# Finding a crystal with a chosen defect formation energy among gallium vacancies

Among 15 gallium vacancies, one with a defect formation energy of 6.8 eV (tolerance 0.3 eV) is sought. Each candidate is calculated separately, PET-OMat-S+D3(BJ) in UPET.

From earlier calculations, the outward shift of the neighbours of each candidate is known:

```
candidate	crystal structure	defect	mean outward shift of neighbours (Å)
Ga2SeS	P3m1	Ga vacancy (site 8 of 8), cell of 47 atoms	0.108
Al3Ga3AsP5	P3m1	Ga vacancy (site 3 of 3), cell of 35 atoms	-0.204
AlGaInN3	P3m1	Ga vacancy, −1.5% biaxial strain in the (0001) plane, cell of 23 atoms	0.205
AlGa4As5	R3m	Ga vacancy (site 1 of 4), cell of 39 atoms	-0.236
Ga3As2P	P3m1	Ga vacancy (next to 1 As and 3 P), +0.5% biaxial strain in the (0001) plane, cell of 23 atoms	-0.146
AlGaO3	R3c	Ga vacancy, cell of 39 atoms	0.148
Ga3InP4	R3m	Ga vacancy (site 3 of 3), cell of 31 atoms	-0.130
GaInSb2	P-4m2	Ga vacancy (site 1 of 2), cell of 23 atoms	-0.406
AlGaInP3	C2	Ga vacancy (site 1 of 2), cell of 35 atoms	-0.314
Ga7InSe8	Cm	Ga vacancy (site 2 of 7), cell of 31 atoms	-0.591
Ga2AsP	R3m	Ga vacancy (next to 3 As and 1 P), cell of 27 atoms	-0.331
Ga5BAs6	Pmm2	Ga vacancy (site 2 of 3), cell of 23 atoms	-0.266
GaAlAs2	C2	Ga vacancy (site 2 of 2), cell of 35 atoms	-0.311
Ga2TeSe	P3m1	Ga vacancy (site 1 of 8), cell of 47 atoms	-0.062
Sc3GaO6	R-3	Ga vacancy, cell of 39 atoms	0.115
```

For gallium vacancies, earlier results link outward shift of the neighbours and defect formation energy: where the outward shift of the neighbours is larger, the defect formation energy is mostly higher as well. This sets the order of the search.

Run 1, the Ga vacancy in GaAlAs2: 3.4 eV. Too low, so a crystal with a larger outward shift of the neighbours is next: the Ga vacancy in Ga2SeS (outward shift of the neighbours 0.108 Å). It gives 2.9 eV. The Ga vacancy in Ga2SeS does not follow the trend in outward shift of the neighbours and moves away from the target. Proceeding with the remaining candidates. To bring the value up, the Ga vacancy in AlGaInN3 is chosen for its larger outward shift of the neighbours (0.205 Å). Result: 7.0 eV. This crystal matches the target within the tolerance, which ends the search after three runs.